### Screening crystals of four elements for a given volume per atom

This section looks for a volume per atom of 11.1 Å³, within 0.6 Å³, among 11 crystals of four elements. We compute the volume per atom of each candidate separately, with r2SCAN+rVV10 in the unnamed plane-wave code. The mean atomic mass of each candidate is already known. The table lists it.

\begin{tabular}{lrr}
\hline
candidate & structure & mean atomic mass (u) \\
\hline
AlGa4In3P8 & Pm & 56 \\
ZnIn2SnO6 & R3 & 51 \\
NbWSe3S & Pmm2 & 91 \\
NiPdSiGe & Pm & 66 \\
Al6Ni2PtRh3 & P4mm & 65 \\
Cs2AgAuO2 & Fmmm & 100 \\
Mg2ZnCdSe4 & P4/mmm & 68 \\
Pt2Mo2Te7Se & Pm & 130 \\
Li2Pd3SO8 & R-3m & 35 \\
HfSiSn2O8 & P2 & 48 \\
Sn4Te2SeS & Pm & 105 \\
\hline
\end{tabular}

In earlier results for crystals of four elements, the mean atomic mass and the volume per atom mostly rise together. A higher mean atomic mass thus points to a larger volume per atom. This guides the choice. For Al6Ni2PtRh3, the first candidate, the volume per atom is 12.9 Å³. Too high. The next candidate should have a lower mean atomic mass. AlGa4In3P8, at 56 u, gives 22.0 Å³. This result goes the wrong way. By the rule of thumb, AlGa4In3P8 should have come closer. Clearly the mean atomic mass is not the only factor. The search continues. Since the result is too high, Li2Pd3SO8 comes next. Its mean atomic mass of 35 u is lower. The calculation gives 10.8 Å³. The crystal matches the target within the tolerance. The search ends.